### Selecting one of the crystals that contain nitrogen by its maximum zone-centre phonon frequency without LO shift

The aim is to find, among 15 crystals that contain nitrogen, one whose maximum zone-centre phonon frequency without LO shift is 739.7 cm⁻¹ within 80.0 cm⁻¹. Candidates are done one at a time, with PBEsol in VASP 6.6.1.

Earlier calculations give the mean nearest-neighbour distance for each candidate. They are listed below.

```
candidate  structure  mean nearest-neighbour distance (Å)
Al4Sb3N        P-43m                                2.240
HfTiN2          Pmmn                                2.149
Si5SnN8          I-4                                1.757
TmN        rock salt                                2.376
YGaN2         Pmc2_1                                2.018
LiN3            R-3m                                1.442
YScGaN3         P3m1                                2.239
Ti2CN         P4/mmm                                2.124
BaMgAgN        F-43m                                3.000
CuSeCN           R3m                                1.510
Zr2RuN      P6_3/mmc                                2.389
B3P2N           Imm2                                1.715
AlBN2         Pmn2_1                                1.636
Li3N          P6/mmm                                2.004
KNO3             R3m                                1.567
```

Among crystals that contain nitrogen, those with a larger mean nearest-neighbour distance mostly have a lower maximum zone-centre phonon frequency without LO shift. Earlier results show this. The search uses it. HfTiN2 goes first and gives 583.1 cm⁻¹. This is below the target. A candidate with a smaller mean nearest-neighbour distance is needed, and YGaN2 (2.018 Å) is chosen. It gives 667.9 cm⁻¹. This crystal matches the target. The search ends after two runs.